Which share of Sc replaced by Al gives ScN (rock salt) a bulk modulus of 248.70 GPa, within 3.00 GPa? Calculations with PBE, carried out in Quantum ESPRESSO, settle this. The accessible settings are limited to 0, 25, 50, 75 and 100 %.

Starting at 50 %, the calculation returns 212.89 GPa. This value is too low. One run does not show which way to move, so a second run is made at 75 %. It gives 227.93 GPa. The direction was correct, but the step was too short. The search continues at 100 %, which yields 250.40 GPa. With this value the target is reached within the tolerance. The search is complete.